This memo describes a search among 13 crystals of space group P4/mmm for one with a volume per atom of 14.13 Å³, within 0.30 Å³. Candidates are calculated one by one with PBE in Quantum ESPRESSO 7.5. For all candidates, the mean atomic mass is available in advance, as given in the following table.

| candidate | mean atomic mass (u) |
|---|---|
| TaNbC2 | 74.47 |
| Ba2VRuO6 | 52.27 |
| InAgO | 79.56 |
| Lu2ScAlO6 | 51.79 |
| ZnPt | 130.23 |
| Al2CuIrRu2 | 85.31 |
| Sc2AlGaN4 | 30.33 |
| CdPbTeS | 119.82 |
| MnAl2Co | 41.96 |
| CoNi2Pd | 70.68 |
| Al3CdNi12 | 56.10 |
| RhRu | 101.99 |
| CoNiSi2 | 43.45 |

Among crystals of space group P4/mmm, a higher mean atomic mass has in earlier results mostly gone with a larger volume per atom. The choice of candidates is guided accordingly.

1. The search begins with CdPbTeS. Its volume per atom is calculated as 28.64 Å³.
2. With the result too high, a candidate with a lower mean atomic mass is selected, namely MnAl2Co at 41.96 u. It yields 12.18 Å³.
3. Drawing a straight line through the two most recent results gives a mean atomic mass of roughly 51.18 u. Among those left, Lu2ScAlO6 (51.79 u) is nearest and yields 11.30 Å³.
4. Against the expected tendency, Lu2ScAlO6 gives a result further from the target. The mean atomic mass evidently does not determine the outcome on its own, and the search proceeds. To raise the result, the next crystal has a higher mean atomic mass: CoNi2Pd, at 70.68 u. Its calculation gives 12.10 Å³.
5. Since the result falls short of the target, the next candidate should have a higher mean atomic mass. This is Al2CuIrRu2 (85.31 u), which gives 13.42 Å³.
6. Using a linear estimate from the last two results, the target corresponds to a mean atomic mass of about 93.18 u. RhRu is closest with 101.99 u, and its calculation yields 13.92 Å³.

The target is met by RhRu, at 13.92 Å³. In total, six runs were required.